# Finding the biaxial strain in the (10-10) plane that gives ScAlIn2O6 (R3) its target volume per atom

We want the biaxial strain in the (10-10) plane at which the volume per atom of ScAlIn2O6 (R3) comes to 11.389 Å³, give or take 0.020 Å³, and we are finding it with PBEsol in VASP 6.6.1. For now, the set of settings we can run is limited to -1.2, 0, +1.2 and +2.4 %.

The first run, at 0 %, gives 11.235 Å³.

So far the result is too low. Since stretching a crystal usually gives it more volume, we moved to +2.4 % next, and that gave 11.566 Å³.

Following a straight line through the last two runs, the target should be near +1.1 %. At +1.2 %, the nearest setting available, we get 11.398 Å³.

The target is reached at +1.2 %, with a result of 11.398 Å³. In all, the search needed three runs.